We search for the pressure at which the mean nearest-neighbour distance of TaVO5 (I4mm) reaches 1.7675 Å within 0.0030 Å, using PBEsol calculations in VASP 6.6.1. The available settings are limited to 0, 5, 10 and 20 GPa.

We start at 0 GPa and obtain 1.7986 Å. The current value is too high. Since pressure usually brings the atoms closer together, the next run uses 5 GPa and gives 1.7787 Å. The last two runs define a straight line that meets the target at about 7.8 GPa. We therefore calculate at 10 GPa, the nearest option, which gives 1.7613 Å. No setting meets the tolerance. The target of 1.7675 Å lies between the results for 5 GPa and 10 GPa, which are neighbouring settings, but neither result falls within the tolerance. The closer of the two is 10 GPa, with 1.7613 Å. A linear interpolation between the two results reaches the target at about 8.2 GPa.